Finding the biaxial strain in the (110) plane that gives SiO2 (I-42d) a wanted density

At which biaxial strain in the (110) plane does SiO2 (I-42d) have a density of 2.446 g/cm³, within 0.009 g/cm³? We answer this question with optB88-vdW calculations in CP2K 2026.2. Our runs are limited to the settings -4.5, -3, -1.5 and 0 %.

The first run, at -1.5 %, gives 2.384 g/cm³.
The current value is too low, and stretching a crystal usually lowers its density. The next setting is therefore -3 %. It returns 2.444 g/cm³.
The result falls within the tolerance, so no further run is needed.